Band gap screening across crystals of four elements

Target: band gap equal to 1.90 eV within 0.09 eV, among 9 crystals of four elements. Method LAK, code VASP 6.6.1, one candidate per run. The input structures are r2SCAN-relaxed. For guidance, the known mean atomic mass of every candidate is listed below.

```
candidate     structure  mean atomic mass (u)
Ti2VW3N6           Imm2                    65
TiAlWC            P-6m2                    68
La2Al4Cu3Ag3       Amm2                    75
Al2GaAs2P          P3m1                    51
BaSrTi2O6        P4/mmm                    42
LiInPb2O6         P-31m                    63
Cs2GeSnBr6       P4/mmm                    94
Hf2WSiO8             Pm                    58
WSiSn2O8            R3m                    48
```

Among crystals of four elements, a higher mean atomic mass has mostly gone with a smaller band gap in earlier results, so the search uses that.

The calculated band gap of LiInPb2O6, the first candidate, is 0.25 eV. The result is too low. WSiSn2O8, whose mean atomic mass is 48 u and so lower, gives 2.31 eV. A straight line through the last two results puts the target at a mean atomic mass of about 51 u. The closest remaining candidate is Al2GaAs2P (51 u), which gives 1.96 eV. This crystal meets the target within the tolerance. Total: three runs.